We ask at which biaxial strain in the (0001) plane the mean nearest-neighbour distance of BaSb2O6 (P-31m) reaches 2.117 Å, within 0.002 Å, and answer this with PBE calculations in VASP 6.6.1. Runs are available at -1.2, 0, +1.2 and +2.4 % and at no other settings.

Our first calculation was done at −1.2 %. It yields 2.096 Å. The value so far is too low. Since stretching a crystal usually moves its atoms apart, the next run moved to +1.2 %, which gave 2.116 Å. This is within the tolerance of the target value, so the search ends here after two runs.